We look for the strain along [11-20] under uniaxial stress at which CoPtO2 (R-3m) has a volume per atom of 10.22 Å³ (to within 0.01 Å³), using PET-OMat-S in UPET. Runs can be performed at -4.5, -3, -1.5 and 0 %, but not at any intermediate setting.

At 0 %, the first result is 10.50 Å³.

Given that stretching a crystal usually gives it more volume, we step from a result that is too high to -3 %. There we find 10.31 Å³.

A straight line through the last two runs reaches the target at about -4.4 %. The nearest available setting, -4.5 %, gives 10.22 Å³.

That result meets the target of 10.22 Å³ within the tolerance, and we stop after three runs.